Determination of the biaxial strain in the (0001) plane at which Mg2Ga3InO8 (R-3m) attains a specified strain normal to the plane

This record addresses the following question: at which biaxial strain in the (0001) plane does the strain normal to the plane of Mg2Ga3InO8 (R-3m) reach 0.472 %, within 0.100 %? The answer is determined by calculations with PBEsol in VASP. Calculations are available only at the following settings: -1.6, -0.8, +0.8 and +1.6 %.

Starting at +1.6 %, the value obtained is −1.008 %. As a crystal that is stretched in a plane usually gets thinner across it, and the value obtained so far was too low, the search continued with −0.8 %. The result was 0.508 %. This is within the tolerance, and the search ends here.